For WSeS (P-3m1), we look for the strain along [11-20] under uniaxial stress giving a minimum direct gap of 1.622 eV, accepting results within 0.008 eV. The calculations use PBE+D3(BJ) in GPAW. Runs are possible at -1, 0, +1 and +2 % and at no other setting.

Starting at +1 % gives a value of 1.665 eV. The result exceeds the target. To establish the direction, a further run is made at −1 %, returning 1.772 eV. Drawing a straight line through the two most recent points suggests about +1.8 %. The closest setting that can be used is +2 %, yielding 1.620 eV. As this falls within the tolerance, the search is complete after three runs.